Question for this entry: which of the 10 crystals that contain tin reaches a band gap of 2.56 eV (within 0.20 eV)? Each candidate gets its own HSE06 calculation in VASP 6.6.1. Before these runs, the structures were relaxed with PBEsol.

The table below gives the mean atomic mass of each candidate, which I already had.

```
candidate     structure  mean atomic mass (u)
SiGeSn2O8            Pm                  38.8
WSnO5                Pm                  54.6
SnSe2              Fdd2                  92.2
Ba2SrSn3O9         Cmmm                  57.5
SnSiO4             C2/m                  35.1
BaSrTiSnO6         P4mm                  48.8
Ta2Sn2Pb4O13       Imm2                  77.9
Sn3Te2Se          P-3m1                 115.1
Sn3PbTe4          Pm-3m                 134.2
Mg2SiSnO6            R3                  29.1
```

From what I have seen before for crystals that contain tin, the band gap tends to fall as the mean atomic mass rises. I pick candidates on that basis.

The first candidate is SnSiO4, and its band gap comes out as 4.07 eV. Above target. Next candidate: Ta2Sn2Pb4O13, mean atomic mass 77.9 u, which is higher. It gives 2.46 eV. Good enough: this crystal meets the target, and it took two runs.